This search concerns VReS4 (single layer). We want the biaxial strain in its plane at which its ionisation energy is 6.01 eV, within 0.01 eV. All runs use HSE06 in Quantum ESPRESSO. Structure relaxation was a separate step. It used another method, r2SCAN. You can run the calculation at -2, -1, 0, +1 and +2 %, but at no other setting.

The first run is at 0 %. It gives 6.08 eV. The result is above the target. To find the direction, we run at +2 %. This gives 6.01 eV. That meets the target of 6.01 eV. No more runs are needed.